Search for a target band gap among crystals that contain oxygen

For 9 crystals that contain oxygen, the question is which one reaches a band gap of 4.60 eV within 0.10 eV. One candidate after another is calculated with r2SCAN+D3(BJ), using the unnamed plane-wave code. The following table lists the formation energy of each candidate, known from earlier calculations.

```
candidate     structure  formation energy (eV/atom)
KLiTa2O6          Fm-3m                       −2.87
BaInIO2            Cmcm                       −2.14
Y2O3              P-3m1                       −3.88
CeSeO      half-Heusler                       −2.05
Ca2TiSiO6         Fm-3m                       −3.35
HfO2             P2_1/c                       −3.84
SnSiO4            P-6m2                       −2.14
ZnSnO2             C2/m                       −1.20
ZrTiO4             Pmma                       −3.50
```

For crystals that contain oxygen, earlier results indicate that the band gap is mostly smaller where the formation energy is higher. This trend guides the choice.

The search starts with Y2O3, whose band gap is found to be 4.71 eV.

This is too high, so a crystal with a higher formation energy comes next: HfO2, whose formation energy is −3.84 eV/atom. It gives 4.61 eV.

In total two runs were needed to find the crystal that was looked for.